Which of 11 crystals that contain phosphorus has a longitudinal speed of sound of 6.801 km/s, within 0.100 km/s? To answer this, the longitudinal speed of sound is computed for each candidate in turn, with MACE-MPA-0 in MACE. Values of mean nearest-neighbour distance from earlier calculations are available for all candidates and are given below.

```
candidate           mean nearest-neighbour distance (Å)
Sc2PI3 (P4/mmm)                                  2.8367
Na6SbPS8 (P-4)                                   2.4786
Ta3Nb3P4C2 (P-3m1)                               2.3657
AlGaBP3 (P3m1)                                   2.1799
LuCoCuP2 (I-4m2)                                 2.4058
Li4Zn4AsP3 (P-43m)                               2.5077
In2SbP (P3m1)                                    2.6477
Al5InP4N2 (Pm)                                   2.1269
FeCuP2O7 (C2)                                    1.6239
GaIn5SbAs4P (Pm)                                 2.6281
Al3Sb3As4P2 (Cm)                                 2.5050
```

Among crystals that contain phosphorus, earlier calculations indicate that those with a larger mean nearest-neighbour distance generally have a lower longitudinal speed of sound, and the selection was made on this basis. For the first candidate, LuCoCuP2, the longitudinal speed of sound comes out as 5.246 km/s. This result is too low, so a crystal with a smaller mean nearest-neighbour distance is taken next: Al5InP4N2, with 2.1269 Å. It gives 7.016 km/s. A linear estimate from the last two results places the target near a mean nearest-neighbour distance of 2.1608 Å. The closest remaining candidate is AlGaBP3 (2.1799 Å), which gives 6.745 km/s. As the result lies within the tolerance, the search ended with this crystal.